Which pressure gives Ag (fcc) a density of 11.135 g/cm³, within 0.020 g/cm³? To find out, we ran PBEsol calculations in the unnamed code at several settings. The available settings for this search are 0, 1.5, 3 and 4.5 GPa, so the answer has to be taken from these alone.

Starting at 0 GPa, we obtain 10.765 g/cm³.

With the value too low, the choice of the next setting follows from the fact that pressure raises the density. Accordingly, 1.5 GPa is tried next, and it yields 10.896 g/cm³.

A straight line through the last two runs reaches the target at about 4.2 GPa. The nearest available setting is 4.5 GPa, which gives 11.141 g/cm³.

This is within the tolerance of the target, so the search ends here.

All runs discussed so far are summarized in the following table, listed in the sequence in which they were carried out.

\begin{tabular}{lr}
\hline
pressure (GPa) & density (g/cm³) \\
\hline
0 & 10.765 \\
1.5 & 10.896 \\
4.5 & 11.141 \\
\hline
\end{tabular}